Crystals that contain vanadium screened for a target transverse speed of sound

Which of 11 crystals that contain vanadium has a transverse speed of sound of 2.7 km/s, within 0.1 km/s? The transverse speed of sound is calculated for one candidate at a time, with PET-MAD-S 1.6 in UPET 0.3.1.

The following table gives the known mean atomic mass of every candidate.

\begin{tabular}{lrr}
\hline
candidate & structure & mean atomic mass (u) \\
\hline
Sr2VAlO6 & P4/mmm & 34.9 \\
TiVC & R3m & 36.9 \\
Mg4V2O9 & P-3c1 & 22.9 \\
VMoN2 & Pnnm & 43.7 \\
TaNb2V3N6 & P-6 & 50.3 \\
V6BiSb3 & R3m & 88.0 \\
Ta3VO10 & P-4 & 53.8 \\
TaNb3VN5 & R3m & 58.1 \\
TaV2CN2 & P3m1 & 53.8 \\
Zr2HfV2N5 & R-3m & 53.3 \\
TiVGe2 & Pmmm & 61.0 \\
\hline
\end{tabular}

In earlier results for crystals that contain vanadium, the mean atomic mass and the transverse speed of sound mostly move in opposite directions: a higher mean atomic mass goes with a lower transverse speed of sound. This is used to select the next candidate.

The calculation for Zr2HfV2N5, the first candidate, yields 4.1 km/s. The result exceeds the target. The next candidate therefore has a higher mean atomic mass: V6BiSb3 (88.0 u), which gives 2.2 km/s. Since the value lies below the target, TiVGe2 follows, with its lower mean atomic mass of 61.0 u. It yields 2.7 km/s. This crystal is therefore the one that was sought, and the search ends here.